**Tuning the uniaxial stress of Pb2TeSe (P4mm) by strain along [001] under uniaxial stress**

The aim of this search is to find the strain along [001] under uniaxial stress at which the uniaxial stress of Pb2TeSe (P4mm) reaches -0.7 GPa, within 0.1 GPa. Each setting is checked by a calculation with MACE-MPA-0 in MACE 0.3.16. The available settings are -1, -0.5, +0.5 and +1 %, and runs at any other setting are not possible.

The search begins at +0.5 %, where the calculation gives 0.3 GPa. It is known that more stretching needs more tensile stress. With the value so far too high, the workflow continues on the side this indicates and calculates -0.5 %, which yields -0.3 GPa.

Following a straight line through the previous two runs, the target should lie near -1.17 %. The nearest setting that can be used is -1 %, and it yields -0.6 GPa. With this, the target of -0.7 GPa is met within the tolerance, and no further runs are needed.